This section searches 15 crystals that contain zinc for a crystal with an effective hole mass of 0.20 mₑ, to within 0.02 mₑ. Each candidate in turn is calculated in the unnamed code with r2SCAN.

Each candidate has a minimum direct gap known from earlier calculations. These values appear in the following table.

```
candidate          minimum direct gap (eV)
ZnBeS2 (I-42d)                       3.562
Zn2Cd2HgS5 (R3m)                     1.054
ZnAlPSe (R3m)                        2.640
MgZn5S6 (Pmm2)                       2.848
ZnCdHgTe3 (P3m1)                     0.488
Zn2SiGeAs4 (I-4)                     1.084
ZnCd4Te5 (Imm2)                      1.219
ZnSe (P6_3mc)                        1.877
Zn2CdO3 (P3m1)                       0.391
Sc2ZnO4 (spinel)                     3.662
Ca2ZnWO6 (I4/m)                      3.457
ZnGeP2 (I-42d)                       1.626
ZnS (zinc blende)                    2.703
Mg2ZnCd2S5 (Imm2)                    2.518
Zn3TeS2 (P3m1)                       0.767
```

Among crystals that contain zinc, a larger minimum direct gap has mostly gone together with a larger effective hole mass in earlier results, and the search makes use of this.

Calculated first, ZnS has an effective hole mass of 0.40 mₑ.

With the last value too high, ZnGeP2 is taken next, as its minimum direct gap (1.626 eV) is smaller. The calculation yields 0.21 mₑ.

Here the target of 0.20 mₑ is met, and the crystal in question has been found after two runs.